The question is at which biaxial strain in the (0001) plane the effective hole mass of ZrSn3Se8 (P-3m1) reaches 0.491 mₑ. A tolerance of 0.004 mₑ is allowed. Calculations with r2SCAN in the unnamed plane-wave code answer it. All structures had been relaxed with rVV10 before this step. We can run the calculation at -1.5, -0.75, 0, +0.75 and +1.5 %, and at no other setting.

The first run is at -1.5 %. It gives 0.643 mₑ. An extreme setting was tried first. The value there is too high. Only one direction is left open. Setting -0.75 % is run next. It yields 0.548 mₑ.

A linear estimate puts the target at about -0.30 %. The closest setting we can use is 0 %. This yields 0.504 mₑ. Right direction, too small a step. The next run goes further, to +0.75 %. It returns 0.493 mₑ. This is close enough. The search is complete after four runs.